The search covers 11 crystals of space group Cmc2_1, looking for a volume per atom of 32.010 Å³ give or take 0.800 Å³. Each candidate is calculated in turn, with PET-MAD-S 1.6+D3(BJ) in UPET 0.3.1.

The mean atomic mass of each candidate is already known and is listed below.

| candidate | mean atomic mass (u) |
|---|---|
| GaInTe3 | 113 |
| ZrGeTe4 | 112 |
| Cu2SiS3 | 42 |
| HBr | 40 |
| HCl | 18 |
| Na2GeO3 | 28 |
| ZnCd2Te3 | 112 |
| Li2SiO3 | 15 |
| HI | 64 |
| AsNF2 | 32 |
| GaInO3 | 47 |

Earlier results suggest a rule for crystals of space group Cmc2_1. Those with a higher mean atomic mass mostly show a larger volume per atom, and the next candidate is picked accordingly.

The first candidate is AsNF2, with a volume per atom of 14.726 Å³. The result falls short. Choosing a higher mean atomic mass leads to ZrGeTe4 (112 u), which gives 29.544 Å³. Too low. The next candidate should have a higher mean atomic mass, so GaInTe3 (113 u) is tried. It gives 31.797 Å³. The crystal matches the target of 32.010 Å³, so no further crystals need checking.